## Locating a crystal with a set longitudinal speed of sound among crystals that contain gallium

Sought: one of 14 crystals that contain gallium with a longitudinal speed of sound of 2.8 km/s, within 0.1 km/s. Candidates are calculated one at a time with PET-OMat-S in UPET 0.3.1. For each candidate, the mean nearest-neighbour distance from earlier calculations is:

| candidate | mean nearest-neighbour distance (Å) |
|---|---|
| Ga6Sb3As2P (Pm) | 2.51 |
| ScAl2GaN4 (P4/mmm) | 2.05 |
| Ga2AsP (R3m) | 2.41 |
| Ga2AsP (P3m1) | 2.42 |
| GaIn3N4 (Pm) | 2.07 |
| Ga2InBi3 (I-4m2) | 2.84 |
| CaGa2H2 (P-3m1) | 1.87 |
| Ga2NiTe4 (P-42m) | 2.56 |
| AlGa2AsN2 (P3m1) | 2.02 |
| AlGa3Co4 (Im-3m) | 2.49 |
| Ga4Co6GeSn3 (C2) | 2.48 |
| GaRu2Bi (P2_1) | 2.60 |
| AlGa2In2P5 (Imm2) | 2.43 |
| Li2AlGaGe2 (F-43m) | 2.60 |

The choice is guided by earlier results for crystals that contain gallium: a larger mean nearest-neighbour distance usually comes with a lower longitudinal speed of sound.

Ga4Co6GeSn3 is calculated first and gives 4.7 km/s.

This is too high, so the next candidate has a larger mean nearest-neighbour distance: GaRu2Bi, with 2.60 Å. It gives 4.0 km/s.

The last two results, joined by a straight line, suggest a mean nearest-neighbour distance of about 2.81 Å. The nearest candidate still available is Ga2InBi3 at 2.84 Å. It gives 2.8 km/s.

The result is within the tolerance. This crystal is the one sought, found after three runs.